MgAl2O4 (spinel): finding the strain along [111] under uniaxial stress that gives the wanted mean nearest-neighbour distance

To find the strain along [111] under uniaxial stress at which the mean nearest-neighbour distance of MgAl2O4 (spinel) comes to 1.932 Å, give or take 0.001 Å, I did a series of MACE-MPA-0 runs in MACE 0.3.16. The only settings available for runs are -1.2, 0, +1.2 and +2.4 %.

First run: +1.2 %, result 1.941 Å. The result so far is too high. Since stretching a crystal usually moves its atoms apart, I moved to 0 %, which gives 1.939 Å. Not far enough yet, so the next run is further along at -1.2 %, which gives 1.932 Å. The target of 1.932 Å is met within the tolerance, and the search stops.